# Candidates for a given defect formation energy among point defects in crystals that contain indium

The question addressed is which of 10 point defects in crystals that contain indium has a defect formation energy of -3.33 eV, within 0.30 eV. The defect formation energy is calculated one candidate at a time with PBE in VASP. Values of outward shift of the neighbours from earlier calculations are given below for each candidate.

\begin{tabular}{lrrr}
\hline
candidate & crystal structure & defect & mean outward shift of neighbours (Å) \\
\hline
InBSbAs & P3m1 & Sb-on-As antisite, cell of 36 atoms & 0.147 \\
LaIn5Ir & P4/mmm & Ir-on-In antisite (11-fold site), cell of 28 atoms & -0.140 \\
In2Ag4SnSb & Pmm2 & Ag-on-Sn antisite, cell of 32 atoms & -0.189 \\
In5SbP4 & R3m & Sb-on-In antisite (site 5 of 5), cell of 30 atoms & 0.124 \\
Sc3AlInN5 & R3m & Sc vacancy (site 3 of 3), cell of 29 atoms & 0.151 \\
YSc6InN8 & Cmmm & N vacancy (next to 2 In and 4 Sc), cell of 31 atoms & 0.041 \\
Al3Ga2In3N8 & P3m1 & Al-on-In antisite (site 1 of 3), cell of 48 atoms & -0.218 \\
MgGaInO4 & R3m & Ga vacancy, cell of 27 atoms & 0.151 \\
ScAl2InN4 & Pm & N vacancy (next to 1 Al, 2 In and 1 Sc), cell of 31 atoms & 0.013 \\
AlInAsP & R3m & As-on-In antisite, cell of 28 atoms & 0.005 \\
\hline
\end{tabular}

Earlier results for point defects in crystals that contain indium show that those with a larger outward shift of the neighbours mostly have a higher defect formation energy. This trend is used to guide the choice of candidates. A first calculation was made for the Ag-on-Sn antisite in In2Ag4SnSb, giving -0.11 eV. That is too high, so the next candidate should have a smaller outward shift of the neighbours: the Al-on-In antisite in Al3Ga2In3N8, with an outward shift of the neighbours of -0.218 Å. It gives -3.50 eV. The target of -3.33 eV is met by this crystal, so the search is ended here.